**Searching among films with (11-20) faces for a chosen electron affinity**

Calculations with HSE06 in VASP 6.6.1 are made one candidate at a time, to find which of 14 films with (11-20) faces has an electron affinity of 1.478 eV, within 0.100 eV. Before these calculations, the crystal structures had been relaxed with r2SCAN.

For every candidate, the band gap is known from previous calculations:

| candidate | crystal structure | film | band gap (eV) |
|---|---|---|---|
| Zn2TeSe(11-20) | R3m | 8.3 Å | 2.68 |
| MgHg2Te2S(11-20) | P3m1 | 6.7 Å | 1.84 |
| Al2PN(11-20) | P3m1 | 5.2 Å | 2.32 |
| GaInP2(11-20) | P3m1 | 6.0 Å | 1.79 |
| In2SbAs(11-20) | P3m1 | 4.4 Å | 2.19 |
| ZnIn4P4S(11-20) | R3m | 6.2 Å | 1.34 |
| In2AsP(11-20) | R3m | 10.6 Å | 1.53 |
| Al4SbAsP2(11-20) | R3m | 8.1 Å | 1.59 |
| RbSrCO3F(11-20) | P-6m2 | 5.3 Å | 4.96 |
| Al4GaAsP4(11-20) | R3m | 5.8 Å | 1.10 |
| MgTe(11-20) | wurtzite | 6.9 Å | 3.48 |
| ZnHgSeS(11-20) | R3m | 8.1 Å | 2.09 |
| Al3GaBiAs3(11-20) | R3m | 8.3 Å | 1.36 |
| LaCuO2(11-20) | R-3m | 3.9 Å | 3.69 |

For films with (11-20) faces, earlier calculations suggest that the electron affinity is mostly smaller when the band gap is larger. The choice of candidates follows that trend.

1. To begin, ZnIn4P4S(11-20) is calculated. Its electron affinity is 4.330 eV.
2. Since the value is above the target, RbSrCO3F(11-20) follows, its band gap of 4.96 eV being larger. It returns 1.420 eV.

This is the crystal the search was looking for, found after two runs.